For MgAgSb (half-Heusler), the volume per atom is to be brought to 22.1 Å³, within 0.1 Å³, by choosing the pressure. Calculations with PET-OMAD-S in UPET at different settings settle the question. Here the available settings are 0, 1.5, 3 and 6 GPa, and results exist for no others.

We begin at 0 GPa and obtain 22.6 Å³. As the value we have is too high, we use the fact that pressure lowers the volume per atom to decide where to go next. This points to 1.5 GPa, for which the calculation gives 22.1 Å³. Since this lies within the tolerance of the target value, we stop here, having made two runs in total.